We want to know the share of In replaced by Al for which the formation energy of In2TeSe (single layer) comes to −0.561 eV/atom within 0.004 eV/atom. Calculations with r2SCAN, carried out in VASP 6.6.1, will tell us. You are limited to the settings 0, 16.7, 50, 83.3 and 100 %, and no runs can be made at values in between.

A first run at 100 % gives a value of −0.626 eV/atom.
Run one took an extreme setting and fell short. Settings on one side are all that is left. Trying 83.3 % gives −0.608 eV/atom.
A straight line through the last two runs reaches the target at about 40 %. The nearest available setting is 50 %, and it gives −0.598 eV/atom.
We are closer now, but not yet there, so we continue in the same direction to 16.7 % and obtain −0.572 eV/atom.
Fitting a straight line through the last two runs, we expect the target at about 3 %, so the next run is at 0 %, the nearest possible setting. It gives −0.554 eV/atom.
No available setting meets the target of −0.561 eV/atom. It lies between the results for the neighbouring settings 0 % and 16.7 %, yet both miss it by more than the tolerance allows. Of these, 0 % comes closest with −0.554 eV/atom, while linear interpolation between them places the target at roughly 6 %.